## Matching a wanted surface energy within films that contain tungsten

Among 12 films that contain tungsten, we are looking for a surface energy of 2.70 J/m², within 0.03 J/m², calculating one candidate after another with EAM in LAMMPS. Earlier calculations already give the mean nearest-neighbour distance of each candidate, listed below.

```
candidate,crystal structure,film,mean nearest-neighbour distance (Å)
Ta8W(100),I4/mmm,19.6 Å,2.8149
TaWMo2(110),Heusler,9.1 Å,2.7239
W3Mo(0001),R-3m,4.6 Å,2.6243
WMo2(0001),CdI2 type,10.9 Å,2.6783
Ta3WMo2(101),P4/mmm,6.1 Å,2.7350
W5Mo2(001),C2/m,5.3 Å,2.6687
W4Mo3(110),I4/mmm,11.1 Å,2.7151
TaW3(0001),R-3m,4.6 Å,2.6431
TaWMo3(010),Cm,6.7 Å,2.7124
AgW2(001),Fmmm,13.9 Å,2.7494
Ta2WMo2(100),C2/m,19.6 Å,2.7345
W3Mo4(001),C2/m,10.5 Å,2.6872
```

In earlier results for films that contain tungsten, those with a larger mean nearest-neighbour distance have tended to show a lower surface energy, and we use that to choose the next candidate. The first candidate is TaWMo2(110), and it gives 2.29 J/m². Since we fell short, the next candidate is W5Mo2(001), whose mean nearest-neighbour distance is smaller at 2.6687 Å. It comes out at 2.72 J/m². That matches the target of 2.70 J/m², so this crystal is our answer and the search is done.